For Rb2Se (antifluorite), the biaxial strain in the (001) plane is varied until the density is within 0.007 g/cm³ of 3.024 g/cm³. All runs use PBE in CP2K. Runs exist for -1.2, 0, +1.2 and +2.4 % only. Other settings are not covered.

The search starts at 0 %, which gives 3.071 g/cm³.

+2.4 % is chosen next. The value so far is too high, and stretching a crystal usually lowers its density. The run with +2.4 % gives 2.971 g/cm³.

The last two runs, joined by a straight line, give an estimate of +1.1 %. At +1.2 %, the nearest setting available, the result is 3.021 g/cm³.

This is within the tolerance, and the search ends.